Goal: find the pressure at which the volume per atom of AlGaIn2O6 (R3) reaches 10.80 Å³, within 0.02 Å³. We run SevenNet-0+D3(BJ) calculations in SevenNet. The only settings we can calculate are 0, 2, 4, 6 and 8 GPa.

At 0 GPa the calculation returns 11.03 Å³. The value so far is too high. Since pressure lowers the volume per atom, the next run moves to 2 GPa, which gives 10.91 Å³. Drawing a straight line through the last two points puts the target near 3.8 GPa. At 4 GPa, the nearest option, we obtain 10.80 Å³. That is within the tolerance. The search takes three runs in total.